Locating the biaxial strain in the (001) plane that yields the required in-plane stress in MnFe3Ni12 (P4/mmm)

This entry records a search for the biaxial strain in the (001) plane that brings the in-plane stress of MnFe3Ni12 (P4/mmm) to 2.435 GPa, with a tolerance of 0.300 GPa. Each run uses SevenNet-0 in SevenNet. Results can only be obtained for -1.6, -0.8, +0.8 and +1.6 %.

The search begins at +0.8 %, which gives 1.392 GPa. At this stage the result is too low. It is known that more stretching needs more tensile stress, so the search moved to +1.6 %, which gave 2.635 GPa. This lies within the tolerance, so the search ends here.